This section determines the biaxial strain in the (010) plane that gives Si3GeO8 (Cmmm) a density of 4.72 g/cm³, within 0.03 g/cm³, from PET-MAD-S 1.6 calculations in UPET. The available settings are limited to -3, -1.5, 0, +1.5 and +3 %.

We start at 0 % and obtain 4.83 g/cm³. So far the result is too high. From physics, stretching a crystal usually lowers its density. This points to +1.5 %, and the run gives 4.71 g/cm³.

This value is within the tolerance, which ends the search. Between the runs, exactly 4.72 g/cm³ corresponds to roughly +1.38 %.